Setting the lattice parameter b of TiVGe2 (Pmmm) by varying the pressure

We determine the pressure at which TiVGe2 (Pmmm) has a lattice parameter b of 3.7664 Å. The tolerance is 0.0020 Å. Calculations use PBE as implemented in VASP 6.6.1. Calculations are available only at 0, 1.5, 3, 4.5 and 6 GPa.

Our first run uses 4.5 GPa and returns 3.7580 Å.

The current result is too low. It is known that pressure usually shortens the lattice parameters. This points to 3 GPa, which yields 3.7660 Å.

The search is complete after two runs, as this result lies within the tolerance.